The task is to find the biaxial strain in the (001) plane at which HfIn2GeO7 (Cm) has a mean nearest-neighbour distance of 1.929 Å, within 0.001 Å. Calculations with PBE, run in SIESTA, provide the answer. The available runs cover -3, -1.5, 0, +1.5 and +3 % and nothing in between.

At 0 %, the first calculation yields 1.920 Å. The value so far is too low. Since stretching a crystal usually moves its atoms apart, the next setting to try is +1.5 %, which gives 1.924 Å. Drawing a straight line through the last two points puts the target near +3.4 %. The closest setting we can use is +3 %, and it yields 1.929 Å. This lies close enough to the target to end the search.